### Searching sheets that contain titanium for a wanted net spin moment per atom

Among 8 sheets that contain titanium, the one with a net spin moment per atom of 0.25 μB is to be found, to within 0.01 μB. The candidates are calculated one at a time in GPAW 26.7.0 with PBE+D3(BJ). The density of states near the Fermi level of each candidate is known from earlier calculations and is listed in the following table.

```json
[
  {"candidate": "TiPS3", "form": "2 layers", "DOS within 0.2 eV of the Fermi level (states/eV per atom)": 0.45},
  {"candidate": "NaTiWO4", "form": "2 layers", "DOS within 0.2 eV of the Fermi level (states/eV per atom)": 0.43},
  {"candidate": "TiVTe4", "form": "single layer", "DOS within 0.2 eV of the Fermi level (states/eV per atom)": 0.55},
  {"candidate": "TiVS4", "form": "single layer", "DOS within 0.2 eV of the Fermi level (states/eV per atom)": 0.56},
  {"candidate": "TiCl3", "form": "2 layers", "DOS within 0.2 eV of the Fermi level (states/eV per atom)": 0.67},
  {"candidate": "TiVTe2Se2", "form": "2 layers", "DOS within 0.2 eV of the Fermi level (states/eV per atom)": 0.54},
  {"candidate": "TiBr3", "form": "2 layers", "DOS within 0.2 eV of the Fermi level (states/eV per atom)": 0.73},
  {"candidate": "TiVSnS6", "form": "single layer", "DOS within 0.2 eV of the Fermi level (states/eV per atom)": 0.38}
]
```

Earlier results for sheets that contain titanium show that those with a higher density of states near the Fermi level mostly have a larger net spin moment per atom. This is used to guide the choice of the next candidate. To begin with, the net spin moment per atom of NaTiWO4 is calculated. It is 0.09 μB. The value is too low. The next candidate is therefore TiCl3, whose density of states near the Fermi level of 0.67 states/eV per atom is higher, and 0.25 μB is found for it. With this crystal the target is reached, so no further candidates need to be calculated.